For YCd (CsCl type), the share of Y replaced by Lu that gives a volume per atom of 24.66 Å³, within 0.10 Å³, is sought with r2SCAN calculations in GPAW 26.7.0. The search is limited to runs at 0, 33.3, 66.7 and 100 %.

Run one: 100 %, with 24.08 Å³.

The first run sat at the edge of the settings and fell short. Only one side is left to try. 66.7 % comes next and yields 24.71 Å³. The result lies within tolerance, and the search is complete after two runs.